Target: an ionisation energy of 6.282 eV (tolerance 0.006 eV) for PtSnS4 (single layer), adjusted through the biaxial strain in its plane. Method: TPSS, VASP. All crystal structures were relaxed beforehand with PBE. Calculations are available only at 0, +0.5, +1 and +2 %.

At +0.5 %, the first calculation yields 6.253 eV.

As the value is below the target and its dependence on the setting is not yet known, a further run was made at +1 %, yielding 6.283 eV.

This value lies within the tolerance of the target, and the search stops here.